### Screening crystals of space group P4/mmm for a target shear modulus

The aim is to find which of 13 crystals of space group P4/mmm has a shear modulus of 136 GPa, to within 6 GPa. The shear modulus is calculated for one candidate at a time with PBEsol in VASP. Each candidate's mean nearest-neighbour distance is already known from earlier work and is given in the table below.

| candidate | mean nearest-neighbour distance (Å) |
|---|---|
| Pt2SeS | 2.55 |
| ScHfN2 | 2.23 |
| TiGaN2 | 2.09 |
| Ba2ScTaO6 | 2.18 |
| MnHg | 2.82 |
| TiAl6W | 2.68 |
| MgPt2W | 2.76 |
| YBi2ClO4 | 2.38 |
| SrZrAl2O6 | 1.98 |
| LuTiN2 | 2.22 |
| Ti3Cu2W | 2.65 |
| NaBi | 3.40 |
| Rb2MgZnF6 | 2.20 |

For crystals of space group P4/mmm, previous results suggest that the shear modulus is mostly lower when the mean nearest-neighbour distance is larger, and the candidates are chosen with this in mind. Starting with MgPt2W, the result is 109 GPa. This is too low, so a crystal with a smaller mean nearest-neighbour distance is tried next: Pt2SeS, whose mean nearest-neighbour distance is 2.55 Å. It gives 34 GPa. For Pt2SeS the result moves away from the target, which shows that the mean nearest-neighbour distance does not decide everything. As the result is too low, the search moves to a smaller mean nearest-neighbour distance, choosing SrZrAl2O6 (1.98 Å). This gives 143 GPa. A linear estimate from the last two results points to a mean nearest-neighbour distance of roughly 2.02 Å. The closest remaining candidate is TiGaN2, at 2.09 Å, which gives 139 GPa. This is the crystal being sought, so the search ends here.